Finding the strain along [1-100] under uniaxial stress that gives TiSn3S8 (R-3m) a target volume per atom

At which strain along [1-100] under uniaxial stress does the volume per atom of TiSn3S8 (R-3m) come to 23.62 Å³, within 0.02 Å³? Calculations with SevenNet-l3i5 in SevenNet answer the question. A run is possible at -1, 0, +1 and +2 %, and at no setting in between or beyond.

The first run, at 0 %, gives 23.51 Å³. So far the result is too low. Because stretching a crystal usually gives it more volume, the next run uses +1 % and obtains 23.62 Å³. This value falls within the tolerance of the target, so the search ends here after two runs.